## Screening of crystals with the cubic perovskite structure that contain fluorine for a target mean nearest-neighbour distance

The target is a mean nearest-neighbour distance of 2.2341 Å, with a tolerance of 0.0100 Å, and the candidates are 9 crystals with the cubic perovskite structure that contain fluorine. Their mean nearest-neighbour distance is calculated individually with PBEsol in VASP.

The mean atomic mass of each candidate is already known and is listed in the following table.

\begin{tabular}{lr}
\hline
candidate & mean atomic mass (u) \\
\hline
KHgF3 & 59 \\
NaZnF3 & 29 \\
RbCuF3 & 41 \\
KPbF3 & 61 \\
RbHgF3 & 69 \\
RbFeF3 & 40 \\
RbCdF3 & 51 \\
RbCoF3 & 40 \\
RbZnF3 & 42 \\
\hline
\end{tabular}

In earlier results for crystals with the cubic perovskite structure that contain fluorine, the mean atomic mass and the mean nearest-neighbour distance mostly rise together, a higher mean atomic mass corresponding to a larger mean nearest-neighbour distance. This trend directs the search.

The first candidate is RbCoF3, whose mean nearest-neighbour distance comes out as 2.2071 Å. The value lies below the target. Choosing a higher mean atomic mass, the next candidate is RbZnF3 at 42 u, giving 2.2256 Å. The crystal thus meets the target of 2.2341 Å, and no further candidate is examined.